Using Quantum ESPRESSO with PBE, we search for the share of La replaced by Y that gives La2Zr2O7 (Fd-3m) a formation energy of -3.509 eV/atom, accepting any result within 0.001 eV/atom of this value. Within the present set of calculations, the setting can take only the values 0, 25, 50, 75 and 100 %, and values in between are not accessible.

At 100 %, the starting point of the search, the result is -3.481 eV/atom. With the first run placed at the outermost setting and its result above the target, every remaining candidate lies on one side. The next step is 75 %, and it gives -3.485 eV/atom. The last step went in the right direction but not far enough, so we continue further to 50 %, which gives -3.492 eV/atom.

Since the previous step was in the right direction but too short, we proceed to 25 %, where the result is -3.500 eV/atom. The change moved the value toward the target without reaching it. The next run is therefore made further on, at 0 %, and yields -3.509 eV/atom. Since this falls inside the tolerance, the search ends, after five runs in total.